Finding the biaxial strain in the (0001) plane that gives Ga2TeSe (P6_3mc) a chosen strain normal to the plane

Calculations in GPAW with LDA are used here. They should find the biaxial strain in the (0001) plane at which Ga2TeSe (P6_3mc) reaches a strain normal to the plane of -2.047 %, within 0.200 %. The choice of settings is fixed. Calculations can be done at -3, -1.5, +1.5 and +3 %, and at no other values.

First try: -3 %. This gives 1.879 %. We know that a crystal that is stretched in a plane usually gets thinner across it. The current value is too high. This points to -1.5 % as the next setting. The result is 0.972 %.

Draw a straight line through the last two results. It hits the target at about +3.5 %. We run the nearest setting, +3 %, and get -2.124 %. That is close enough to -2.047 %. The search stops after three runs.